Calculations with LDA in VASP were used to find the thickness of a film with (110) faces at which the density of states near the Fermi level of AlIr (CsCl type) is 0.24 states/eV per atom, within 0.01 states/eV per atom. Geometries come from an earlier relaxation with PBEsol. The setting can only take the values 6.3, 10.6, 14.8 and 19 Å.

Starting at 14.8 Å gives 0.27 states/eV per atom.

Too high. With a single point the direction is unknown, so a second run at 19 Å: 0.24 states/eV per atom. That is close enough to 0.24 states/eV per atom to be within the tolerance, so no further runs are needed.